Which of the 15 crystals of space group P3m1 reaches a minimum direct gap of 3.7 eV, within 0.1 eV? The candidates are calculated in turn with PBEsol, using GPAW. The geometries entering these calculations come from an earlier relaxation with PBE. For all candidates, the mean atomic mass is known in advance:

| candidate | mean atomic mass (u) |
|---|---|
| Sc2CS | 33 |
| ZnCdSeS | 72 |
| Be2CdHgSe4 | 81 |
| YAl4BN6 | 24 |
| ScGaInN3 | 45 |
| AgSbSe2 | 97 |
| MgZn3S4 | 44 |
| MgZn3Se4 | 67 |
| Al6Sb2As3P | 55 |
| Al3InB2N6 | 25 |
| MgZn3O4 | 36 |
| Be3CdS4 | 33 |
| ScAl2BAs4 | 51 |
| MgCd2Te3 | 105 |
| Mg4SiGeO8 | 23 |

Since earlier results for crystals of space group P3m1 show that a higher mean atomic mass mostly comes with a smaller minimum direct gap, the candidates are chosen with this in mind.

We begin with MgCd2Te3, which gives 0.9 eV.

Too low. We move to a lower mean atomic mass and take Al3InB2N6, whose mean atomic mass is 25 u. The result is 1.0 eV.

Since the value lies below the target, Mg4SiGeO8 follows, with its lower mean atomic mass of 23 u. It yields 3.7 eV.

With this value the target of 3.7 eV is met within the tolerance, and this crystal is taken as the one sought.